# Finding the biaxial strain in its plane that gives Ge2BiSb3Te8 (single layer) the wanted mean nearest-neighbour distance

Let's find which biaxial strain in its plane brings the mean nearest-neighbour distance of Ge2BiSb3Te8 (single layer) to 2.9588 Å, within 0.0009 Å. The calculations use r2SCAN in GPAW 26.7.0. We can only run the calculation at a fixed set of settings, namely 0, +0.75, +1.5 and +2.25 %.

Starting at 0 %, the result is 2.9459 Å. The current value is too low. It is known that stretching a crystal usually moves its atoms apart. Following that, the next setting is +1.5 %, with a result of 2.9591 Å. That is within the tolerance, so the search ends here, after two runs.